# Matching a required minimum direct gap within a set of crystals of space group P4/nmm that contain tellurium

The question considered is which of 8 crystals of space group P4/nmm that contain tellurium reaches a minimum direct gap of 1.64 eV, with a tolerance of 0.05 eV. The minimum direct gap is computed candidate by candidate, with HSE06 in VASP 6.6.1. All calculations start from structures previously relaxed with PBEsol.

Listed below is the mean atomic mass of each candidate, which is known beforehand.

```
candidate,mean atomic mass (u)
BaCuTeF,86.9
KCuTe,76.7
KAgTe,91.5
KNaTe,63.2
KLiTe,57.9
NaCuTe,71.4
LaTeF,95.2
Ca2TeSe,71.7
```

The search draws on a tendency seen in earlier results for crystals of space group P4/nmm that contain tellurium, where those with a higher mean atomic mass mostly have a smaller minimum direct gap. The search starts with Ca2TeSe, which gives 2.27 eV. To bring the result down, a crystal with a higher mean atomic mass is chosen, namely BaCuTeF at 86.9 u, and it yields 1.89 eV. The value is above the target. Next comes a crystal with a higher mean atomic mass: KAgTe, at 91.5 u. Its result is 1.63 eV. With this result the target of 1.64 eV is met within the tolerance, and this crystal is therefore the answer.